Which of these 14 films with (001) faces that contain tin has a surface energy of 0.264 J/m², within 0.030 J/m²? I calculated the surface energy one candidate at a time with r2SCAN in VASP. We already have the mean nearest-neighbour distance for all candidates from earlier calculations:

```
candidate       crystal structure    film  mean nearest-neighbour distance (Å)
GeSnO4(001)                I4_1/a   8.0 Å                                1.832
AuSn4(001)                   Ccce   6.5 Å                                2.703
CuAgSn(001)                I4/mmm  12.6 Å                                2.704
SnSe(001)               rock salt   6.0 Å                                2.686
NiAuSn(001)                I4/mmm   6.3 Å                                2.653
HfSnO4(001)                P2_1/c   8.0 Å                                2.002
RhSn(001)                   P2_13  10.3 Å                                2.655
PdSn(001)                    Pnma  12.6 Å                                2.668
PtSn4(001)                   Ccce  12.8 Å                                2.706
ZnSi2SnO6(001)               C2/c   7.7 Å                                1.692
SnO2(001)                   Fd-3m   4.5 Å                                2.042
PtSnSe(001)                 P2_13   9.5 Å                                2.503
Ni3Sn2Bi2(001)               C2/m  15.7 Å                                2.613
Sn(001)                       fcc   9.5 Å                                3.234
```

Guide for the choice: in earlier results for films with (001) faces that contain tin, those with a larger mean nearest-neighbour distance mostly have a lower surface energy. The first run is for PtSnSe(001): 0.878 J/m². Too high. Going to a larger mean nearest-neighbour distance, I picked Sn(001) (3.234 Å), which gives 0.283 J/m². This crystal fits the target of 0.264 J/m². The search ends here.